### Si (diamond): ionisation energy against thickness of a hydrogen-capped film with (001) faces

We look for the thickness of a hydrogen-capped film with (001) faces at which Si (diamond) has an ionisation energy of 4.94 eV. A deviation of up to 0.03 eV is accepted. Each run is a PBEsol calculation with ABINIT. The list of possible settings is fixed: 4.1, 6.8, 9.5 and 12.2 Å. Runs at other settings are not possible.

Starting point: 9.5 Å. This gives 5.06 eV. This is too high. One run does not show which way to go, so we try 4.1 Å next. It gives 5.58 eV. The last change made things worse. We turn around and run 12.2 Å, which gives 4.94 eV. That is within the tolerance of the target. The search ends here.

All runs from this page are collected here. They appear in the order they were made.

```
thickness (Å)  ionisation energy (eV)
9.5                              5.06
4.1                              5.58
12.2                             4.94
```